### Finding the right biaxial strain in the (0001) plane for the maximum atomic spin moment of MnFeGe2 (P6/mmm)

Our aim was to tune the biaxial strain in the (0001) plane until the maximum atomic spin moment of MnFeGe2 (P6/mmm) came within 0.005 μB of 1.760 μB. All runs were done in SIESTA with PBE. All crystal structures come from an earlier relaxation with LDA. Our choice was restricted to the settings we could actually run, which were -0.5, 0, +0.5 and +1 %.

At -0.5 %, the result is 1.727 μB. The value from the first run, at the extreme setting, was too low. With only one direction left to go, we moved on to 0 %. This run gave 1.759 μB. That is within the tolerance, so the search stops here.